## Share of P replaced by N as a route to a target lattice parameter b in Al3Ga2In3P8 (Cm)

The share of P replaced by N is varied until the lattice parameter b of Al3Ga2In3P8 (Cm) comes to 3.342 Å, within 0.030 Å. The runs use PBEsol in VASP 6.6.1. The search is limited to the settings 0, 12.5, 62.5, 87.5 and 100 %, since runs are possible there and nowhere else.

The search starts at 100 %. The result is 3.267 Å.

The first result, from a setting at the edge of the range, falls short of the target. What is left lies on one side of that setting. The run with 87.5 % follows, and its result is 3.347 Å.

This is within the tolerance, and the search ends after two runs.

An interpolation between the runs puts exactly 3.342 Å at about 88.3 %.